The biaxial strain in the (001) plane is adjusted until the mean nearest-neighbour distance of Si3GeO8 (C2/m) lies within 0.0010 Å of 1.7935 Å. Each run uses PBEsol as implemented in GPAW. The available runs cover the settings 0, +0.8, +1.6 and +2.4 %. No other setting can be run.

The initial setting is 0 %. It gives 1.7858 Å. It is known that stretching a crystal usually moves its atoms apart. With the current value too low, this fixes the side on which the next setting lies. The run at +1.6 % gave 1.8020 Å. A linear estimate from the last two results points to about +0.76 %. The run at +0.8 %, the closest available setting, gives 1.7938 Å. The target was 1.7935 Å, and this result lies within the tolerance. The search therefore ends.